The task is to find the biaxial strain in the (001) plane at which the effective hole mass of Si3GeO8 (Cmmm) reaches 1.18 mₑ, within 0.01 mₑ. This is answered by calculations with LDA in SIESTA. Calculations can be carried out only at the following settings: -1.6, -0.8, 0, +0.8 and +1.6 %.

The initial calculation at 0 % yields 1.22 mₑ.

The value is too high, and with only one run the direction is undetermined. The second run, at -1.6 %, gives 1.16 mₑ.

A linear estimate from the last two results places the target at about -1.07 %. The closest setting available, -0.8 %, gives 1.18 mₑ.

This result is acceptable within the tolerance, which ends the search.